# Finding the share of B replaced by Ga at which BN (P-6m2) reaches a target shear modulus

This section seeks the share of B replaced by Ga that brings the shear modulus of BN (P-6m2) to 58.80 GPa, within 6.00 GPa. The calculations are done with rev-vdW-DF2 in VASP. Within this work, runs are possible at 0, 16.7, 83.3 and 100 % and at no other settings.

The first run, at 100 %, gives 43.49 GPa. Because the opening run already used the outermost setting and came out too low, the search could move in one direction only. The next run used 16.7 %, with the result 77.98 GPa. Drawing a straight line through the last two results puts the target at about 63 %, so the next run is at 83.3 %, the nearest setting available. It gives 47.49 GPa. No setting reaches the target. The neighbouring settings 16.7 % and 83.3 % give results on either side of 58.80 GPa, but neither lies within the tolerance. The closer of the two is 83.3 %, with 47.49 GPa. A straight line between the two results reaches the target at about 59 %.